Using PBEsol in VASP, we search for the biaxial strain in the (001) plane that gives NaBiS2 (I4_1/amd) a mean nearest-neighbour distance of 2.7568 Å, within 0.0020 Å. At settings other than -2, -1, 0, +1 and +2 %, no runs could be done.

The search begins at 0 %, and the result there is 2.7992 Å. Up to this point the value was too high. It is known that stretching a crystal usually moves its atoms apart, so the search moved to −2 % and obtained 2.7576 Å. This is within the tolerance, so the search ended after two runs.